This entry searches for the pressure at which the density of LiZrPt2 (Heusler) is 12.450 g/cm³, allowing 0.030 g/cm³. PW91 calculations in SIESTA supply the values. Runs are possible only at the following settings: 0, 2, 4 and 6 GPa.

The first run, at 0 GPa, gives 12.213 g/cm³. So far the result is too low. It is known that pressure raises the density. That points to 2 GPa as the next setting, and it gives 12.362 g/cm³. A linear estimate from the last two points puts the target near 3.2 GPa. I run at 4 GPa, the closest setting, and get 12.515 g/cm³. No setting reaches the target of 12.450 g/cm³ within the tolerance. The neighbouring settings 2 GPa and 4 GPa give results on either side of it, but neither is close enough. The closest is 4 GPa, with 12.515 g/cm³. A straight line between the two results reaches the target at about 3.2 GPa.